At which pressure does the density of SrCu2O3 (Cmmm) come to 5.660 g/cm³, within 0.020 g/cm³? Calculations with PBEsol in Quantum ESPRESSO are used to answer this. The available settings are limited to 0, 1.5, 3 and 4.5 GPa.

A first run at 4.5 GPa yields 5.865 g/cm³.

The next run uses 1.5 GPa and gives 5.698 g/cm³. It was chosen because the value so far is too high and pressure raises the density.

Since the last step fell short of the target, the next setting is 0 GPa. The result is 5.608 g/cm³.

No setting meets the target. 0 GPa and 1.5 GPa are neighbouring settings whose results bracket 5.660 g/cm³, but neither lies within the tolerance. The closer one is 1.5 GPa, with 5.698 g/cm³. A straight line between the two results reaches 5.660 g/cm³ at about 0.9 GPa.